# Reaching a target mean nearest-neighbour distance in Mg3ZnS4 (C2/m) by varying the biaxial strain in the (010) plane

The aim is to find the biaxial strain in the (010) plane at which the mean nearest-neighbour distance of Mg3ZnS4 (C2/m) reaches 2.5727 Å, within 0.0020 Å. Calculations with r2SCAN in VASP 6.6.1 are used to answer this. Only the settings -2.4, -1.2, 0, +1.2 and +2.4 % were available for the runs.

The search begins at 0 %, with a result of 2.5661 Å. At this point the result is too low. It is known that stretching a crystal usually moves its atoms apart. This points the search toward +2.4 %, where the value is 2.5773 Å.

A straight line through the last two runs reaches the target at about +1.4 %. The nearest available setting is +1.2 %, which gives 2.5724 Å. Since this falls within the tolerance, the search is finished.

The table below lists all runs described above, in the order in which they were made.

```
strain (%)  mean nearest-neighbour distance (Å)
0                                        2.5661
2.4                                      2.5773
1.2                                      2.5724
```